Adjusting biaxial strain in the (001) plane to reach a set volume per atom for GeSnO4 (Cmmm)

Task: find the biaxial strain in the (001) plane at which the volume per atom of GeSnO4 (Cmmm) reaches 10.891 Å³, within 0.030 Å³. Calculations use PBE in VASP 6.6.1. Runs can only be made at the following settings: -2, -1, 0, +1 and +2 %.

A first run at 0 % gives a value of 11.156 Å³. The result so far is too high, and stretching a crystal usually gives it more volume. On that basis the search continues with -2 %, which returns 10.871 Å³. That meets the target of 10.891 Å³ within the set tolerance, so no further runs are needed. Exactly 10.891 Å³ would correspond to about -1.86 %, by interpolation between runs.